Determination of the share of Na replaced by Ag that yields a prescribed lattice parameter a in NaLiSe (half-Heusler)

Calculations with PBE in GPAW are used to find the share of Na replaced by Ag for which NaLiSe (half-Heusler) attains a lattice parameter a of 6.404 Å, to within 0.010 Å. The settings considered here are restricted to 0, 25, 50, 75 and 100 %.

The first run, at 75 %, yields 6.317 Å. As the value lies below the target and one run alone does not indicate the trend, 100 % is tried next, giving 6.266 Å. A straight line through the last two runs reaches the target at about 32 %. The nearest available setting, 25 %, gives 6.429 Å. The target is bracketed by 25 % and 75 %. At 50 %, which lies in between, 6.371 Å is obtained. None of the available settings reproduces 6.404 Å within the tolerance. It lies between the values for the adjacent settings 25 % and 50 %, of which 25 % is the closer, with 6.429 Å. A straight line through both results reaches the target at approximately 36 %.